# A prescribed strain normal to the plane for Ge (diamond) and the biaxial strain in the (001) plane required to reach it

It is asked at which biaxial strain in the (001) plane the strain normal to the plane of Ge (diamond) reaches 0.897 %, within 0.100 %. The question is answered by calculations with PW91 in GPAW. The settings open to calculation are restricted to -1.5, -0.75, +0.75 and +1.5 %.

At +0.75 %, the first run yields -0.544 %. Because the current result is too low and a crystal that is stretched in a plane usually gets thinner across it, the search proceeds to -0.75 %. The value found there is 0.555 %.

A straight line drawn through the last two points meets the target at about -1.22 %. The next run is carried out at the nearest available setting, -1.5 %, with the result 1.100 %. Neither -1.5 % nor -0.75 % gives a result within the tolerance, even though these two neighbouring settings bracket the target of 0.897 %. The closer of the two is -1.5 %, with 1.100 %. By linear interpolation, the target would be met at about -1.22 %.

For reference, the runs are summarised below in the sequence in which they were made.

```
strain (%)  normal strain (%)
0.75                   -0.544
-0.75                   0.555
-1.5                    1.100
```